# Locating the pressure that yields a desired band gap for CdTe (zinc blende)

This section locates the pressure at which the calculated band gap of CdTe (zinc blende) equals 1.302 eV, within 0.010 eV. All runs use r2SCAN+rVV10 in VASP 6.6.1. The accessible settings are restricted to 0, 1, 2 and 4 GPa.

A first calculation at 1 GPa returns 1.230 eV. This is too low, and one run does not show which direction raises it. A second run at 0 GPa gives 1.158 eV.

A linear estimate from the last two points places the target near 2.0 GPa. We run the closest setting, 2 GPa, and obtain 1.297 eV. This value falls inside the tolerance, which concludes the search.